We're searching for the strain along [111] under uniaxial stress that gives SiC (zinc blende) a band gap of 1.699 eV, plus or minus 0.008 eV, by running r2SCAN in GPAW at several settings. Runs exist for 0, +1.5, +3 and +4.5 %. Those are the only settings we can pick from.

Our first setting is 0 %, and it gives 1.751 eV.

So the opening run was at the edge of the range, and it gave too high a value. There is no room to go further out, which means every remaining candidate is on one side. We take +1.5 % next and get 1.702 eV. That meets the target of 1.699 eV within the tolerance. The search took two runs in total.